In this example we search for a value of the strain along [001] under uniaxial stress. At that value, the mean nearest-neighbour distance of YScAlInN4 (Cm) should be 2.129 Å, give or take 0.001 Å. We use PET-MAD-S 1.6 in UPET 0.3.1 for every run. Keep in mind that only a few settings are available. They are -2.4, -1.2, 0, +1.2 and +2.4 %.

The first run is at +1.2 %. It gives 2.126 Å. We are too low. A single run cannot show the right direction. The second run, at +2.4 %, gives 2.125 Å. A straight line through the two latest points crosses the target at roughly -2.4 %. So we go to -2.4 %, the nearest setting. This gives 2.139 Å. One result is above the target and one is below. They come from -2.4 % and +1.2 %. So we run at 0 %, between them, and obtain 2.129 Å. This is within the tolerance. So the search stops here.